Finding the biaxial strain in the (0001) plane that gives Si3N4 (P31c) a chosen volume per atom

At what biaxial strain in the (0001) plane does the volume per atom of Si3N4 (P31c) come to 10.734 Å³, give or take 0.020 Å³? This search answers the question with PBEsol calculations run in VASP 6.6.1. Runs are available at 0, +0.5, +1 and +1.5 % and at no other settings.

The search opens with a run at 0 %, which gives 10.532 Å³.

The value obtained so far is too low. Since stretching a crystal usually gives it more volume, the next run uses +0.5 %, which gives 10.608 Å³.

Fitting a straight line through the last two runs, we expect the target near +1.33 %. The closest setting available is +1.5 %, and there the result is 10.761 Å³.

The target lies between the results at +0.5 % and +1.5 %, so the next run is at +1 %, between them. It gives 10.684 Å³.

The target of 10.734 Å³ is bracketed by the results of the adjacent settings +1 % and +1.5 %, and neither result lies within the tolerance. This ends the search without a match. The best available is +1.5 %, with 10.761 Å³, while a straight line between the two results gives about +1.32 % as the setting that would reach the target.